Calculations with r2SCAN+rVV10 in VASP determine the biaxial strain in the (001) plane that brings the minimum direct gap of GaAlN2 (P-4m2) to 3.334 eV within 0.004 eV. Only the settings -1, -0.5, 0, +0.5 and +1 % are available for runs.

Starting at 0 %, the result is 3.363 eV. The result is too high, but a single run does not give the direction. At +1 %: 3.322 eV. A straight line through the last two runs reaches the target at about +0.71 %. The nearest available setting, +0.5 %, gives 3.343 eV. The available settings cannot reach 3.334 eV within tolerance. It falls between the results for the neighbours +0.5 % and +1 %, of which +0.5 % is nearer at 3.343 eV. Linear interpolation suggests a setting of about +0.71 %.

The table lists every run in the order performed.

| strain (%) | minimum direct gap (eV) |
|---|---|
| 0 | 3.363 |
| 1 | 3.322 |
| 0.5 | 3.343 |